# Finding the thickness of a film with (11-20) faces that gives SiC2 (P-3m1) the wanted mean nearest-neighbour distance

The aim is to locate the thickness of a film with (11-20) faces for which SiC2 (P-3m1) has a mean nearest-neighbour distance of 1.607 Å, accurate to 0.002 Å, and VASP 6.6.1 calculations at the PBEsol level serve this purpose. Calculations are available only at 4.4, 5.8, 7.3 and 8.7 Å, so the answer has to be drawn from these settings.

The opening run is made at 5.8 Å and returns 1.572 Å.

This value is too low, and since a single run cannot show which direction to take, a second run is made at 7.3 Å, giving 1.595 Å.

Moving in the right direction without yet reaching the target, the search proceeds to 8.7 Å, where the result is 1.606 Å.

Since this meets the target of 1.607 Å within the tolerance, the search ended here, having required three runs in all.

Each of the calculations discussed above is listed in the table that follows, in the order in which it was run.

| thickness (Å) | mean nearest-neighbour distance (Å) |
|---|---|
| 5.8 | 1.572 |
| 7.3 | 1.595 |
| 8.7 | 1.606 |